Here the question is at which share of O replaced by N the distance to the site's neighbours of AlGaO3 (Cm) comes to 1.9206 Å (within 0.0020 Å). Calculations with SevenNet-l3i5+D3(BJ) in SevenNet 0.13.0 provide the answer. Runs are available at 0, 5.56, 8.33 and 16.67 % and at no other settings.

A first run at 0 % returns 1.9010 Å. Because the first run was already at a limit of the range and came out too low, the remaining choices all fall on one side. 8.33 % was next in line and produced 1.9281 Å. The linear estimate based on the last two runs is about 6.0 %. Running at 5.56 %, the nearest setting on offer, gives 1.9200 Å. This is within the tolerance of the target value, so the search ends here after three runs.